The aim is to find, among 10 crystals that contain titanium, a crystal whose maximum atomic spin moment is 0.51 μB within 0.03 μB. Each candidate is calculated in turn with r2SCAN in the unnamed plane-wave code. Geometries come from a prior relaxation with PBE.

From earlier calculations, the density of states at the Fermi level of every candidate is already known.

| candidate | DOS at the Fermi level (states/eV per atom) |
|---|---|
| La2ScTiO6 (I4/m) | 0.4 |
| Ca2TiRuO6 (I4/m) | 0.3 |
| TiRuPb2O6 (Fm-3m) | 0.2 |
| Sr2TiRuO6 (I4/m) | 0.2 |
| Ti2GaCuO6 (P4/mmm) | 0.5 |
| Lu2ScTiO6 (I4/m) | 0.4 |
| TiRuPb2O6 (I4/m) | 0.3 |
| Ba2TiRuO6 (Fm-3m) | 0.2 |
| Y2ScTiO6 (I4/m) | 0.4 |
| Ca2TiRuO6 (Fm-3m) | 0.2 |

For crystals that contain titanium, earlier results show that the maximum atomic spin moment is mostly smaller when the density of states at the Fermi level is higher, so the next candidate is chosen with that in mind.

First up is Ti2GaCuO6, with a result of 0.16 μB.

That is too low, so a crystal with a lower density of states at the Fermi level comes next: La2ScTiO6, with 0.4 states/eV per atom. It gives 0.51 μB.

It is therefore the crystal that was sought, and no further candidates need checking.